One candidate at a time, PBEsol runs in the unnamed code look for a crystal among 12 crystals of space group Cm that contain arsenic with a Debye temperature of 311 K, within 9 K.

Below, the mean atomic mass of each candidate, known in advance.

```
candidate,mean atomic mass (u)
AlIn2As2P,72.9
Al4In2Sb4AsP,77.5
In4AsP3,78.4
Ga4AsP3,55.8
Al3InSbAs3,67.8
Al2Ga2Sb3As,79.2
Zn3Al3SbAs2Se3,65.5
B4AsP3,26.4
AlGa3Sb3As,84.5
AlGaInAsP2,58.1
Al4AsP3,34.5
AlIn2BiAs2,102.6
```

Among crystals of space group Cm that contain arsenic, those whose mean atomic mass is higher have mostly shown a lower Debye temperature in earlier results. The search uses this as a guide. Al2Ga2Sb3As comes first. Its Debye temperature is 284 K. To go up, the next choice is Al4In2Sb4AsP, whose mean atomic mass of 77.5 u is lower. It gives 264 K. Against the rule of thumb, Al4In2Sb4AsP lands further from the target. The mean atomic mass alone does not decide the result, and the search continues. Since the result falls short of the target, the next candidate is chosen with a lower mean atomic mass. This is AlIn2As2P, with a mean atomic mass of 72.9 u, and its calculation yields 294 K. From the last two results, a straight line points to a mean atomic mass near 70.3 u. Al3InSbAs3 is nearest among those left, with 67.8 u, and gives 307 K. The result meets the target of 311 K, which ends the search with this crystal.